Setting the mean nearest-neighbour distance of In2PI (R3m) by varying the pressure

The aim here is to find the pressure at which the mean nearest-neighbour distance of In2PI (R3m) comes to 2.7843 Å, within 0.0030 Å. Each step is a PBE+D3(BJ) calculation run in GPAW. Since calculations could be done at 0, 0.5, 1 and 2 GPa only, the question must be answered among these values.

A first calculation at 2 GPa yields 2.7315 Å. At present the result is too low. We know that pressure usually brings the atoms closer together, and this points towards 0.5 GPa. That setting gives 2.7690 Å.

A straight line through the last two runs reaches the target at about −0.11 GPa. The nearest available setting is 0 GPa, which gives 2.7843 Å. That is close enough to 2.7843 Å, and the search stops after three runs.